Our aim was to identify, among 8 crystals of space group C2/m, a crystal with a volume per atom of 11.5 Å³ to within 0.2 Å³. Each candidate's volume per atom was calculated in turn with PBEsol in GPAW 26.7.0.

The following table lists the candidates together with their mean atomic mass, known in advance.

| candidate | mean atomic mass (u) |
|---|---|
| TaMnSi2Pb2 | 118 |
| TiW4 | 157 |
| Pb6C5 | 118 |
| VW3Si8 | 69 |
| Pd2RhIr | 127 |
| V2H | 34 |
| Mn3Ga2Fe3 | 59 |
| PtRu | 148 |

Since earlier work on crystals of space group C2/m found that a higher mean atomic mass usually accompanies a larger volume per atom, the candidates were chosen with this in mind. Our starting point was Pd2RhIr, for which the calculation gave 14.2 Å³. The result was too high. We therefore chose a candidate with a lower mean atomic mass, VW3Si8 with 69 u, and obtained 13.2 Å³. This is too high, so we turned next to a crystal with a lower mean atomic mass, namely V2H, whose mean atomic mass is 34 u. It gave 9.4 Å³. The last two results, joined by a straight line, suggest a mean atomic mass of about 53 u. The nearest remaining candidate is Mn3Ga2Fe3 (59 u), for which we found 11.6 Å³. That matches the target of 11.5 Å³, and the search was complete.